# Finding the biaxial strain in the (110) plane for a target minimum direct gap in CsAu (CsCl type)

For CsAu (CsCl type), the biaxial strain in the (110) plane is varied until the minimum direct gap reaches 1.11 eV, within 0.01 eV. Each value comes from PBEsol in VASP. Runs are only possible at the settings -2.4, -1.2, 0, +1.2 and +2.4 %.

The first run, at 0 %, gives 1.31 eV.

That is too high, and one run does not show which way to go, so a second run is made at +1.2 %. It gives 1.33 eV.

The last step went the wrong way, so the next run is at -1.2 %, on the other side. It gives 1.21 eV.

From a linear estimate the target lies at about -3.2 %. Running at the nearest setting, -2.4 %, yields 1.11 eV.

That is close enough to the target of 1.11 eV, and no further runs are needed.